### Searching among crystals that contain manganese for a wanted maximum atomic spin moment

Among 13 crystals that contain manganese, I searched for the one whose maximum atomic spin moment is 3.1 μB, with a tolerance of 0.1 μB. I calculated the maximum atomic spin moment for each candidate in turn using r2SCAN in the unnamed plane-wave code.

Earlier calculations give the volume per atom for every candidate. I list them below.

```
candidate,volume per atom (Å³)
La2MgMnO6 (R-3),11.640
MnNiSn (P6_3/mmc),15.275
Mn2Ni3Pt3 (P4mm),13.216
MnAg2N2 (P-3m1),11.880
Mn2AlAgO4 (I-42m),12.892
MnInCu4 (P6_3mc),13.733
La2MnNiO6 (R-3),11.545
MnGaCo2 (Heusler),11.433
MnCoRuSi (F-43m),11.928
MnAg4Sn (R3m),19.186
MnCoPtGe (F-43m),13.731
BaMnO3 (cubic perovskite),11.980
MnFe4Co2Pt (P4/mmm),12.371
```

For crystals that contain manganese, earlier results suggest that the maximum atomic spin moment is mostly larger when the volume per atom is larger. I used this rule to pick candidates.

1. The search started with BaMnO3, whose maximum atomic spin moment turned out to be 2.6 μB.
2. The value was too low. I therefore picked Mn2Ni3Pt3, with a larger volume per atom of 13.216 Å³, and got 3.9 μB.
3. I drew a straight line through my last two results, which reaches the target at a volume per atom of roughly 12.455 Å³. I therefore chose MnFe4Co2Pt, whose volume per atom is 12.371 Å³, and got 3.1 μB.

That meets the target of 3.1 μB within the tolerance, so this is the crystal I wanted, found after three runs.